Calculations with rSCAN, run in VASP 6.6.1, are used to find the biaxial strain in the (001) plane at which In4AsP3 (Cm) has a density of 4.871 g/cm³ to within 0.006 g/cm³. The available settings are limited to 0, +0.5, +1 and +1.5 %.

A first run at 0 % yields 4.941 g/cm³. Because stretching a crystal usually lowers its density, a value that is too high points towards +0.5 %. That setting yields 4.914 g/cm³. By a linear estimate the target lies at about +1.30 %. The nearest setting is +1.5 %, and it returns 4.859 g/cm³. The target lies between the results at +0.5 % and +1.5 %, so the next run is at +1 %, between them. It gives 4.888 g/cm³. Between +1 % and +1.5 % the result crosses 4.871 g/cm³, but no available setting gets close enough. The nearer of the two is +1.5 % (4.859 g/cm³). A straight-line estimate places the target at about +1.29 %.